Target: a volume per atom of 11.97 Å³ for YAlIn2N4 (I4/mmm), within 0.02 Å³. The setting varied is pressure, and each run is carried out with MACE-MPA-0+D3(BJ) in MACE 0.3.16. The workflow supports runs at the following settings only: 0, 2, 4 and 8 GPa.

The first run, at 0 GPa, gives 12.21 Å³. At this point the result is too high. It is known that pressure lowers the volume per atom, so the search moves to 4 GPa, obtaining 11.97 Å³. This lies within the tolerance, so the search ends.